We want the biaxial strain in the (010) plane at which TiVSi4 (Amm2) has a volume per atom of 13.48 Å³, within 0.04 Å³. To find it, runs are made with PBEsol in VASP. Runs are possible at -2.4, -1.2, 0, +1.2 and +2.4 % and at no other settings.

A first calculation at +2.4 % yields 13.71 Å³.

As things stand the result is too high. We know that stretching a crystal usually gives it more volume, and this points towards +1.2 %. That setting gives 13.50 Å³. This meets the target. The setting sought is +1.2 %, where the value is 13.50 Å³, and two runs were needed to find it.